Finding the right minimum direct gap among crystals that contain mercury

Here the search runs over 12 crystals that contain mercury: the aim is a minimum direct gap of 0.555 eV, within 0.020 eV, and each candidate is calculated on its own with PBE+D3(BJ) in GPAW. The structures used here come from an earlier relaxation with PBEsol, a different method from the one used for the values. The mean atomic mass of each candidate is already known, and is listed below.

```
candidate	structure	mean atomic mass (u)
HgTe	P3_121	164.1
Ga2HgS4	I-4	66.9
Zn3CdHg2Te6	Cm	122.9
MgCd2HgSe4	Cm	95.7
Cd2HgTe3	P3m1	134.7
Zn6CdHgS8	P3m1	60.1
Mg2HgTe3	P3m1	105.3
ZnHg2Te3	C2	141.6
MgCd2HgTe4	Cm	120.0
NaLiHgTe2	P-4m2	97.1
MgZnHgTe3	P3m1	112.2
Cd3HgTe4	Cm	131.0
```

The choice is guided by what earlier results show for crystals that contain mercury: those with a higher mean atomic mass mostly have a smaller minimum direct gap.

1. We start with Cd2HgTe3, which gives 0.148 eV.
2. The last result is too low. Going to a lower mean atomic mass means Mg2HgTe3, with 105.3 u, and its result is 0.714 eV.
3. A straight line through the last two points suggests a mean atomic mass near 113.6 u. Of those left, MgZnHgTe3 (112.2 u) comes closest, and yields 0.567 eV.

That settles it: this is the crystal that meets the target of 0.555 eV.